We want a density of 4.96 g/cm³ for SrTiO3 (cubic perovskite), within 0.01 g/cm³. The setting to change is the strain along [110] under uniaxial stress. All runs are PBE calculations in CP2K 2026.2. We can only run the calculation at -2.4, -1.2, 0, +1.2 and +2.4 %. No other settings are available.

At -2.4 %, the first run gives 5.03 g/cm³.

With the value too high, and knowing that stretching a crystal usually lowers its density, we choose -1.2 %. This run gives 5.00 g/cm³.

By a straight line through the last two runs, the target lies near +0.4 %. The nearest setting is 0 %. It yields 4.97 g/cm³.

This is close enough to 4.96 g/cm³. The search ends after three runs.